Controlling the lattice parameter c of Ta3VO10 (Pm) through the pressure

The question is at which pressure the lattice parameter c of Ta3VO10 (Pm) reaches 12.579 Å, within 0.020 Å. Calculations with PET-OMAD-S in UPET 0.3.1 provide the answer. Only the settings 0, 2.5, 5 and 10 GPa can be examined, as the runs are restricted to these values.

A first run at 0 GPa produces 12.710 Å. Because pressure usually shortens the lattice parameters, a result that is too high points to the side of the range where 2.5 GPa lies, and the run at that setting gave 12.667 Å.

Drawing a straight line through the last two points suggests a setting of about 7.6 GPa. The calculation at 10 GPa, the nearest possible value, gives 12.527 Å. A linear estimate based on the two most recent runs places the target near 7.2 GPa, so the next calculation is made at 5 GPa, the closest available setting. It yields 12.621 Å. Between 5 GPa and 10 GPa, two adjacent settings among those available, the result passes through the target of 12.579 Å without either one falling within the tolerance. Of these, 5 GPa is closer, at 12.621 Å, and linear interpolation suggests the target would be met at about 7.2 GPa.